I wanted to find out which of 12 crystals that contain gallium had a band gap of 1.98 eV, within 0.20 eV. The candidates were calculated one at a time with vdW-DF-cx in VASP. All crystals had first been relaxed with PBEsol, and these structures were then used for the calculations.

For all candidates, the mean atomic mass was already available, as shown in the table.

| candidate | mean atomic mass (u) |
|---|---|
| Ga4CdNiBi4 (C222) | 129 |
| Ga3Fe (P4_2/mnm) | 66 |
| GaAlAs2 (R3m) | 62 |
| Ga3In2Sb5 (I-4m2) | 105 |
| Ga3AsP2 (Cmc2_1) | 58 |
| GaSb3P4 (Cm) | 70 |
| GaIn3Sb3As (Amm2) | 107 |
| ZrGa3 (I4/mmm) | 75 |
| RbGaH4 (I-4m2) | 27 |
| GaF3 (R-3c) | 32 |
| GaIn3P4 (Cm) | 67 |
| GaCu2BS4 (I-4) | 42 |

For crystals that contain gallium, earlier results had shown that a higher mean atomic mass mostly went with a smaller band gap. The next candidate was chosen with this in mind.

First, GaIn3Sb3As was calculated, giving a band gap of 0.00 eV. The value was too low. The next candidate therefore had a lower mean atomic mass: GaIn3P4, with 67 u, which gave 0.67 eV. Since the result was below the target, I moved to a lower mean atomic mass and took GaCu2BS4 (42 u). This gave 1.88 eV. This matched the target of 1.98 eV, and the search was stopped.